This search looks for the strain along [010] under uniaxial stress that brings the uniaxial stress of Si3GeSn2 (Imm2) to -1.207 GPa within 0.200 GPa. All runs use GFN1-xTB in tblite. At present, the calculations can be carried out at -2, -1, +1 and +2 % only.

The first run, at +1 %, gives 0.736 GPa. At present the value is too high. Physics tells us that more stretching needs more tensile stress, so -1 % comes next. Its result is -0.776 GPa. Using a straight line through the two latest results gives about -1.6 %, and the run at -2 %, the nearest setting, gives -1.565 GPa. At this point the search stops with no setting inside the tolerance. For the neighbours -2 % and -1 % the results enclose -1.207 GPa, and the nearer one is -2 %, with -1.565 GPa. Drawing a straight line between the two results gives about -1.5 % for the target.